**The lattice parameter b of Al6Sb2As3P (Cm) as a function of pressure**

We searched for the pressure that brought the lattice parameter b of Al6Sb2As3P (Cm) to 4.102 Å, to within 0.007 Å, using PBE calculations in VASP 6.6.1. Only a fixed set of settings was available for the simulations: 0, 2, 4 and 8 GPa.

Starting at 0 GPa, the calculation returned 4.143 Å.
With the current value too high, the search drew on a basic fact: pressure usually shortens the lattice parameters. Following it, the next run was made at 2 GPa and gave 4.102 Å.
That was close enough to 4.102 Å, and the search ended after two runs.